## Density of ZrGe3O8 (P2/m) as a function of share of Ge replaced by Si

For ZrGe3O8 (P2/m), the density depends on the share of Ge replaced by Si. This search finds the share of Ge replaced by Si that gives a density of 5.63 g/cm³, within 0.06 g/cm³. The calculations are done with PBE in CP2K 2026.2. Runs are possible only at the following settings: 0, 33.3, 66.7 and 100 %.

The starting setting is 66.7 %. The calculated value there is 4.96 g/cm³. Since the value is too low, the setting has to change. Which way to change it is unknown after one run. The run at 100 % gives 4.54 g/cm³.

Fitting a straight line to the last two runs gives an estimate of 14 %. The run is made at 0 %, the nearest available setting. The result is 5.66 g/cm³. This meets the tolerance. The workflow ends the search.